## Target density of Si4Ge2SnC3 (R3m): scan over pressure

The question was at which pressure the density of Si4Ge2SnC3 (R3m) would come to 4.457 g/cm³, with a tolerance of 0.010 g/cm³. Calculations with GFN1-xTB in tblite 0.8.0 were used to answer it. Runs were limited to 0, 2, 4, 6 and 8 GPa, and the answer was sought among these settings only.

Starting at 8 GPa, the calculation returned 4.586 g/cm³. The next setting followed from physics: pressure raises the density. As the value was too high, we ran 6 GPa, which gave 4.523 g/cm³. A straight line through the last two runs reached the target at about 3.9 GPa. The nearest available setting was 4 GPa, which gave 4.456 g/cm³. That result was close enough to 4.457 g/cm³, so the search stopped after three runs.

For reference, the runs described above are given below in the order in which they were performed.

<table>
<tr><th>pressure (GPa)</th><th>density (g/cm³)</th></tr>
<tr><td>8</td><td>4.586</td></tr>
<tr><td>6</td><td>4.523</td></tr>
<tr><td>4</td><td>4.456</td></tr>
</table>